At what thickness of a film with (11-20) faces does AlInSbAs (P3m1) reach an ionisation energy of 5.4 eV, within 0.1 eV? I addressed this with a series of PBEsol calculations in VASP 6.6.1. Calculations can be carried out only at the following settings: 4.3, 8.6, 13 and 17.3 Å.

My first run used 13 Å and gave a value of 4.9 eV. With the result below the target and no direction yet known, I tried 17.3 Å next, which gave 4.8 eV. The value moved away from the target. I therefore reversed direction and ran at 8.6 Å, obtaining 5.1 eV. The value moved toward the target without reaching it. I therefore continued to 4.3 Å and obtained 5.4 eV. The result agrees with the target within the tolerance, and the search was complete after four runs.

The runs discussed so far are summarised below, in the order in which I made them.

```
thickness (Å)  ionisation energy (eV)
13                                4.9
17.3                              4.8
8.6                               5.1
4.3                               5.4
```